Finding a crystal with a chosen formation energy among crystals that contain molybdenum

Which of 16 crystals that contain molybdenum has a formation energy of -1.522 eV/atom, within 0.040 eV/atom? To find out, I calculated the formation energy with LDA in SIESTA for one candidate after another. For reference, this table shows the mean nearest-neighbour distance of each candidate from earlier calculations.

```
candidate    structure  mean nearest-neighbour distance (Å)
VMoGe4          Pmc2_1                                 2.55
CoPdMo2Si2        R-3m                                 2.40
TaW2Mo          P4/mmm                                 2.73
WMoS4               Pm                                 2.40
NbMo3Se4S4          Pm                                 2.44
NbMoSi4           Cmmm                                 2.63
WMo          CsCl type                                 2.71
VMoS4             Pmmn                                 2.34
NbReMo2S8        P-6m2                                 2.40
Mo6SnS8            R-3                                 2.41
Mo2Sn2Se3S5         Cm                                 2.46
HfMoN2           P-3m1                                 2.19
ReW2MoSe8           Pm                                 2.53
TaMo3Te8         P-6m2                                 2.73
PtMoTe4          P-6m2                                 2.72
TiMoTe2Se2       P-6m2                                 2.64
```

I chose candidates using a trend from earlier results for crystals that contain molybdenum. Within this group, a larger mean nearest-neighbour distance is mostly accompanied by a higher formation energy.

I started with Mo6SnS8, whose formation energy came out as -0.912 eV/atom. The value lies above the target, so I went on to HfMoN2, whose mean nearest-neighbour distance is smaller (2.19 Å). It gave -1.525 eV/atom. That matches the target of -1.522 eV/atom within the tolerance, which makes this crystal the one sought. The search took two runs.